The task is to find the strain along [001] under uniaxial stress at which AlGa2InP4 (P-4m2) has a band gap of 1.322 eV, within 0.010 eV. The runs use PBE+D3(BJ) in Quantum ESPRESSO. Structures: relaxed first with PBEsol, a separate method. The set of possible settings is fixed. It consists of 0, +1.5, +3 and +4.5 %.

At +4.5 %, the first run gives 1.242 eV. The first run used a setting at one end of the range. Its result was too low. Only settings on one side remain. The next run uses +1.5 % and gives 1.388 eV. By a linear estimate the target lies near +2.9 %. The nearest setting available is +3 %. Result: 1.323 eV. The result is close enough to the target 1.322 eV. No further run is needed.

All runs are collected below. They appear in the order in which they were made.

| strain (%) | band gap (eV) |
|---|---|
| 4.5 | 1.242 |
| 1.5 | 1.388 |
| 3 | 1.323 |